## Tuning the pressure to reach a chosen mean nearest-neighbour distance in Zr3PbO4F6 (Fm-3m)

Here is the question. At which pressure does the mean nearest-neighbour distance of Zr3PbO4F6 (Fm-3m) reach 2.1399 Å, within 0.0030 Å? We answer it with PBEsol calculations in the unnamed code. The catch is that runs exist for 0, 4, 8, 12 and 16 GPa and for nothing in between.

At 4 GPa, the first run gives 2.1641 Å. Right now we are too high. From physics, pressure usually brings the atoms closer together. So the next run should use 8 GPa. That run gives 2.1509 Å. Draw a straight line through the last two runs. It hits the target at about 11.3 GPa. The nearest setting we can use is 12 GPa, and it gives 2.1388 Å. This meets the target 2.1399 Å within the tolerance. No more runs are needed.